Among 15 crystals that contain oxygen, the aim is to find one whose band gap equals 1.39 eV to within 0.20 eV. Candidates are calculated one after another with SCAN in VASP. The crystal structures used in these calculations had previously been relaxed with r2SCAN. The following table gives the known mean atomic mass of every candidate.

| candidate | structure | mean atomic mass (u) |
|---|---|---|
| SiGeO4 | C2 | 27.5 |
| ZrTiPb2O6 | I4mm | 64.9 |
| ZrGeO4 | P2_1/c | 38.0 |
| LaTiAlPbO6 | P4/nmm | 51.7 |
| Ta3MoO6 | R3 | 73.5 |
| NbO2 | rutile | 41.6 |
| NbGaO4 | C2/m | 37.8 |
| Sr2TiRuO6 | Fm-3m | 42.0 |
| HfTi2SiO8 | C2/m | 35.9 |
| ZrO2 | fluorite | 41.1 |
| NbOsO4 | Cmmm | 57.9 |
| TiBiO3 | cubic perovskite | 61.0 |
| SiGeO4 | Pnc2 | 27.5 |
| ZrHf3O8 | Cmmm | 62.9 |
| ZrTiO4 | P2_1 | 33.8 |

Within crystals that contain oxygen, earlier results link a higher mean atomic mass to a smaller value of band gap in most cases. The candidates are chosen accordingly.

Starting with ZrO2, the band gap is found to be 3.86 eV. To bring the value down, the next candidate is TiBiO3, with a higher mean atomic mass of 61.0 u. Its result is 0.00 eV. The last two results, joined by a straight line, point to a mean atomic mass of about 53.8 u. LaTiAlPbO6, with 51.7 u, is the closest remaining candidate and gives 2.00 eV. A straight line through the previous two results reaches the target at a mean atomic mass of about 54.5 u. Calculating NbOsO4, the closest remaining candidate at 57.9 u, gives 0.00 eV. No untried candidate has a mean atomic mass between 51.7 u and 57.9 u, which is the range that the guiding rule and the results so far indicate for the wanted crystal. The search therefore stops at this point. Its closest result was the value of 2.00 eV for LaTiAlPbO6.